Finding a match for a given net spin moment per atom in crystals that contain ruthenium

This memo tracks a search over 17 crystals that contain ruthenium. Target net spin moment per atom: 1.012 μB, within 0.050 μB. Runs use PBE in VASP, one crystal at a time. The candidates and their mean nearest-neighbour distance, as found in earlier calculations, are as follows.

```json
[
  {"candidate": "NbRuO4", "structure": "P2_1/c", "mean nearest-neighbour distance (Å)": 2.0328},
  {"candidate": "FeNi4Ru3", "structure": "R-3m", "mean nearest-neighbour distance (Å)": 2.5869},
  {"candidate": "Ta3Ru3N4", "structure": "P4mm", "mean nearest-neighbour distance (Å)": 2.0847},
  {"candidate": "LaTiRu2O6", "structure": "R3", "mean nearest-neighbour distance (Å)": 2.0488},
  {"candidate": "Ba2RuSnO6", "structure": "Fm-3m", "mean nearest-neighbour distance (Å)": 2.2174},
  {"candidate": "MnGaPtRu", "structure": "F-43m", "mean nearest-neighbour distance (Å)": 2.6433},
  {"candidate": "KLaRu2Se6", "structure": "P4/mmm", "mean nearest-neighbour distance (Å)": 2.6530},
  {"candidate": "PtRuO4", "structure": "Cmmm", "mean nearest-neighbour distance (Å)": 1.9767},
  {"candidate": "CoNi2Ru", "structure": "C2/m", "mean nearest-neighbour distance (Å)": 2.5247},
  {"candidate": "Sr2NbRuO6", "structure": "I4/m", "mean nearest-neighbour distance (Å)": 2.1318},
  {"candidate": "Fe5Pt2Ru", "structure": "Cmmm", "mean nearest-neighbour distance (Å)": 2.6252},
  {"candidate": "MgRuO3", "structure": "C2/c", "mean nearest-neighbour distance (Å)": 1.9632},
  {"candidate": "Ba2TiRuO6", "structure": "Fm-3m", "mean nearest-neighbour distance (Å)": 2.1783},
  {"candidate": "Ba2TaRuO6", "structure": "P4/mmm", "mean nearest-neighbour distance (Å)": 2.1688},
  {"candidate": "Li4IrRuO6", "structure": "C2", "mean nearest-neighbour distance (Å)": 2.0490},
  {"candidate": "Co4CuRu", "structure": "C2/m", "mean nearest-neighbour distance (Å)": 2.4996},
  {"candidate": "FeCo3Ni3Ru", "structure": "Pmm2", "mean nearest-neighbour distance (Å)": 2.5046}
]
```

For crystals that contain ruthenium, earlier results show a trend: those with a larger mean nearest-neighbour distance mostly have a larger net spin moment per atom. The search uses this.

1. Run 1 is NbRuO4. The net spin moment per atom comes out at 0.149 μB.
2. The result is below target. We move to a larger mean nearest-neighbour distance and pick Co4CuRu (2.4996 Å). Result: 1.020 μB.

This crystal fits the target 1.012 μB. The search ends here, after two runs.